**Sr2ZrHfO6 (P4/mmm): tuning the band gap through the pressure**

We seek the pressure at which Sr2ZrHfO6 (P4/mmm) has a band gap of 3.60 eV. A deviation of 0.02 eV is accepted. The band gap is calculated with PBEsol, using VASP 6.6.1. The choice of setting is limited. A run can be made at 0, 5, 10 and 20 GPa only.

At 0 GPa, the starting point, the value is 3.46 eV.

The value from the first run is too low. That run used the outermost setting, so nothing lies further in that direction. We therefore turn to 10 GPa, and obtain 3.55 eV.

A straight line through the two latest results suggests about 15.6 GPa. Since 20 GPa is the nearest setting, we run there. It gives 3.63 eV.

No available setting meets the target. The results for 10 GPa and 20 GPa enclose 3.60 eV, yet both fall outside the tolerance. Of these, 20 GPa comes nearest, with 3.63 eV. Linear interpolation places the target at about 16.3 GPa.